### Which share of B replaced by Al gives Mg3B2S6 (Pnnm) the wanted volume per atom

For Mg3B2S6 (Pnnm), the share of B replaced by Al is sought that brings the volume per atom to 19.2 Å³, within 0.1 Å³, using PBE calculations in VASP. Calculations are available only at 0, 25, 50, 75 and 100 %.

Starting at 0 %, the value is 18.6 Å³. The opening run, at an extreme setting, gave too low a value. That leaves settings on a single side. Next is 50 %, with a result of 19.8 Å³. The linear estimate from the last two runs is about 25 %. The closest setting available is 25 %, which gives 19.2 Å³. This is within the tolerance, so the search ends.

The table gives every run from this text, in order of execution.

\begin{tabular}{lr}
\hline
share replaced (\%) & volume per atom (Å³) \\
\hline
0 & 18.6 \\
50 & 19.8 \\
25 & 19.2 \\
\hline
\end{tabular}